We determine the biaxial strain in the (0001) plane at which Li2TaNbO6 (R-3) has a minimum direct gap of 2.89 eV. The tolerance is 0.01 eV. Calculations use PBEsol as implemented in VASP. Calculations are available only at -0.8, 0, +0.8 and +1.6 %.

The initial setting is −0.8 %. It yields 3.01 eV. A value that is too high results from the first, extreme setting. Only the settings on one side stay in play. +0.8 % follows and gives 2.93 eV.

A straight line through the last two runs reaches the target near +1.60 %. The nearest available setting is +1.6 %. It gives 2.90 eV. The search is complete after three runs, as this result lies within the tolerance.